# Finding a crystal with a chosen band gap among crystals of space group P3m1

Among 8 crystals of space group P3m1, we look for a band gap of 1.105 eV, within 0.050 eV. The band gap of each candidate is calculated in turn, with PBEsol+SOC in VASP 6.6.1. Before these calculations, the structures had been relaxed with PBEsol, which is not the method used for the values here. We do know one thing in advance: the mean atomic mass of each candidate, listed below.

```
candidate  mean atomic mass (u)
Si3PbC4                    42.4
MnHgSeS                    91.6
YAlInN3                    45.5
Al3AsP2                    36.3
Si3GeC4                    25.6
Si3SnC4                    31.4
Ga3AsP2                    57.7
BaAlGeH                    59.5
```

The search is guided by a trend seen in earlier results for crystals of space group P3m1, where a higher mean atomic mass mostly goes with a smaller band gap.

The search starts at MnHgSeS, and the band gap we obtain is 0.000 eV.

We fell short, so next comes Ga3AsP2, whose mean atomic mass of 57.7 u is lower. Its result is 1.097 eV.

So Ga3AsP2 is the crystal we were looking for, with 1.097 eV, found in two runs.